A worked search through crystals of space group P-4m2 that contain nitrogen for a given elastic constant C13

Among 11 crystals of space group P-4m2 that contain nitrogen, the one with an elastic constant C13 of 109.2 GPa is to be found, to within 4.0 GPa. The candidates are calculated one at a time in UPET with PET-OMat-S.

The mean nearest-neighbour distance of each candidate is known from earlier calculations and is listed in the following table.

| candidate | mean nearest-neighbour distance (Å) |
|---|---|
| KCuWN2 | 2.216 |
| GaInN2 | 2.040 |
| RbVCuN2 | 2.187 |
| Pt2NCl | 2.149 |
| NaVCuN2 | 2.104 |
| ScAl5N6 | 1.929 |
| Ga2PN | 2.126 |
| CrFeN2 | 1.856 |
| KVCuN2 | 2.161 |
| ScAlGa2N4 | 1.973 |
| CsVCuN2 | 2.219 |

In earlier results for crystals of space group P-4m2 that contain nitrogen, crystals with a larger mean nearest-neighbour distance mostly showed a lower elastic constant C13. Candidates are therefore picked with this trend in mind.

A value of 24.2 GPa is obtained for KVCuN2, the first candidate. This result is too low, so a crystal with a smaller mean nearest-neighbour distance is chosen next: ScAlGa2N4, whose mean nearest-neighbour distance is 1.973 Å. It gives 124.3 GPa. The next candidate is chosen with a straight line through the last two results, which meets the target at a mean nearest-neighbour distance of about 2.001 Å. This is closest to GaInN2 (2.040 Å), which gives 109.6 GPa. The crystal that was sought has thus been found.